Target: a minimum direct gap of 2.888 eV, within 0.100 eV. Candidates: 10 crystals that contain oxygen. Each is calculated in turn with PBEsol, using VASP 6.6.1.

Each candidate's formation energy, as found in earlier calculations, is given in the table.

```json
[
  {"candidate": "ScAlGa2O6", "structure": "P1", "formation energy (eV/atom)": -2.61},
  {"candidate": "Y2ScInO6", "structure": "R3", "formation energy (eV/atom)": -3.14},
  {"candidate": "ScAgO2", "structure": "I4_1/amd", "formation energy (eV/atom)": -2.13},
  {"candidate": "BeO", "structure": "wurtzite", "formation energy (eV/atom)": -2.85},
  {"candidate": "K3Ta2NbB2O12", "structure": "Amm2", "formation energy (eV/atom)": -2.69},
  {"candidate": "Sr3Ga2O6", "structure": "I4/mmm", "formation energy (eV/atom)": -2.51},
  {"candidate": "Ca2ZrPbO6", "structure": "Fm-3m", "formation energy (eV/atom)": -2.40},
  {"candidate": "Sn2CO6", "structure": "C2", "formation energy (eV/atom)": -1.31},
  {"candidate": "Zr2TlSbO6", "structure": "Amm2", "formation energy (eV/atom)": -2.50},
  {"candidate": "SiO2", "structure": "P4_12_12", "formation energy (eV/atom)": -2.88}
]
```

The choice uses a trend from earlier results for crystals that contain oxygen: where the formation energy is higher, the minimum direct gap is mostly smaller.

For Sn2CO6, the first candidate, the minimum direct gap is 1.645 eV. Since the value is too low, the next candidate has a lower formation energy: ScAgO2, with -2.13 eV/atom. Result: 1.947 eV. Too low, so next a crystal with a lower formation energy: Ca2ZrPbO6, at -2.40 eV/atom. It gives 2.879 eV. This matches the target of 2.888 eV, so this crystal is the one sought. The search ends after three runs.